**Search among crystals that contain tantalum for a given formation energy**

Of 11 crystals that contain tantalum, the one whose formation energy equals 0.6866 eV/atom to within 0.0400 eV/atom is to be identified. Calculations are done singly, with PET-OMat-S using UPET.

From previous calculations, the following values of the volume per atom are known for the candidates.

```
candidate         volume per atom (Å³)
TaVH (Cm)                        11.41
Ta2CrMoN4 (P3m1)                 12.16
Ta3Nb3C5N (C2)                   12.21
TaNbCN (R-3m)                    11.23
TaNbW2CN3 (P4mm)                 10.66
Ta2Mo (P-3m1)                    17.37
TaSi (I-4m2)                     16.82
TaSi (Amm2)                      16.10
Ta2Cu (P4/mmm)                   18.05
TiTa8NbMo2 (P-1)                 17.74
TaNb2N3 (Amm2)                   11.06
```

Among crystals that contain tantalum, a larger volume per atom has in earlier results mostly gone with a higher formation energy, and the selection is made accordingly.

The search began with TaNb2N3. Its formation energy came out as -1.1660 eV/atom. As the value is too low, the search moved to a larger volume per atom, choosing Ta2Cu (18.05 Å³). The calculation gave 0.6856 eV/atom. The result matches the target of 0.6866 eV/atom, so this is the crystal that was looked for. The search took two runs.